**Target ionisation energy: candidates among films with (010) faces**

Using GPAW 26.7.0 with HSE06@PBE, we calculate the ionisation energy of 9 films with (010) faces one by one until one comes to 5.0 eV, within 0.1 eV. Structures used here come from earlier relaxations with PBEsol.

For each candidate, the band gap is known from earlier calculations and is shown below.

\begin{tabular}{lrrr}
\hline
candidate & crystal structure & film & band gap (eV) \\
\hline
Ga5AsP4(010) & Cm & 3.9 Å & 2.513 \\
Zn2CdO3(010) & Imm2 & 20.0 Å & 1.722 \\
GeSnTe2(010) & Cm & 4.3 Å & 1.001 \\
Ge2TeS(010) & Cm & 8.0 Å & 1.191 \\
Cs2HfS3(010) & P2\_1/m & 7.7 Å & 3.624 \\
Si2Ge3Sn(010) & Imm2 & 18.2 Å, H-capped & 1.044 \\
CaPbF4(010) & P2\_1/m & 3.8 Å & 6.485 \\
K4NaCl5(010) & Immm & 6.2 Å & 6.135 \\
BiF3(010) & Pnma & 7.2 Å & 5.893 \\
\hline
\end{tabular}

Candidates are chosen using a trend seen in earlier results for films with (010) faces. Those with a larger band gap mostly show a higher ionisation energy.

1. We begin with GeSnTe2(010), which gives 4.6 eV.
2. The result falls short of the target. We move to a larger band gap and take Zn2CdO3(010) (1.722 eV), which yields 7.5 eV.
3. From the last two results, a linear estimate points to a band gap of roughly 1.100 eV. Among those left, Si2Ge3Sn(010) is closest with 1.044 eV. It returns 4.4 eV.
4. Linear estimate from the last two results: a band gap of about 1.175 eV. The nearest remaining candidate, Ge2TeS(010) at 1.191 eV, gives 5.0 eV.

The result is close enough to 5.0 eV, and this crystal completes the search.